**Searching among crystals that contain sulfur for a given effective hole mass**

Using PBEsol in SIESTA, we calculate the effective hole mass of 11 crystals that contain sulfur one at a time until one reaches 0.743 mₑ, within 0.030 mₑ.

The following table gives the minimum direct gap of every candidate, as found in earlier calculations.

\begin{tabular}{lr}
\hline
candidate & minimum direct gap (eV) \\
\hline
ScPS4 (I-4) & 1.528 \\
MgPb2SeS2 (P-3m1) & 0.850 \\
HgPb2S3 (P3m1) & 0.661 \\
CsLiS (P4/nmm) & 2.731 \\
Ge2Bi2S5 (Cm) & 0.458 \\
InPS4 (I-4) & 2.227 \\
Zn3Cd3Se2S4 (P3m1) & 1.285 \\
Zr2ZnPbS6 (Pmm2) & 1.623 \\
Ba2LaAg5S6 (C2/m) & 1.387 \\
Mg4HgS5 (R3m) & 1.451 \\
Zr4SO7 (Pmm2) & 1.672 \\
\hline
\end{tabular}

Within crystals that contain sulfur, those with a larger minimum direct gap have in earlier results mostly shown a larger effective hole mass, so the minimum direct gap serves as a guide when choosing among the candidates. The first candidate is Ge2Bi2S5, whose effective hole mass comes out at 0.356 mₑ. As this falls short, the next choice is Ba2LaAg5S6, whose minimum direct gap of 1.387 eV is larger, and its result is 0.726 mₑ. This is the crystal we were looking for, so the search ends here after two runs.